Among 9 crystals with the Heusler structure, which one has a heat capacity at 300 K of 25.18 J/(K·mol of atoms) (within 0.06 J/(K·mol of atoms))? We compute candidates singly with PET-OMAD-S in UPET 0.3.1.

From earlier calculations we already know the volume per atom of every candidate. The table collects these values.

| candidate | volume per atom (Å³) |
|---|---|
| Li2AgAu | 14.57 |
| VAlFe2 | 11.21 |
| Y2AgAu | 22.54 |
| TiAlAu2 | 16.18 |
| ScGaPd2 | 15.57 |
| AlRu2W | 13.96 |
| MgAlAg2 | 16.65 |
| LiGa2Pt | 14.08 |
| YScCu2 | 18.35 |

To choose candidates, we use a trend from earlier results: among crystals with the Heusler structure, a larger volume per atom mostly comes with a higher heat capacity at 300 K. First we compute TiAlAu2 and find a heat capacity at 300 K of 24.60 J/(K·mol of atoms). The value lies below the target, so the next candidate has a larger volume per atom: MgAlAg2 at 16.65 Å³, giving 24.69 J/(K·mol of atoms). We need a larger volume per atom and take YScCu2, with 18.35 Å³. It returns 24.57 J/(K·mol of atoms). With YScCu2, the value moves the wrong way, which shows that the volume per atom is not the only factor. We keep searching. Since the value is too low, we choose Y2AgAu, with a larger volume per atom of 22.54 Å³, and obtain 25.16 J/(K·mol of atoms). The result satisfies the target 25.18 J/(K·mol of atoms), so the search ends here. It takes four runs.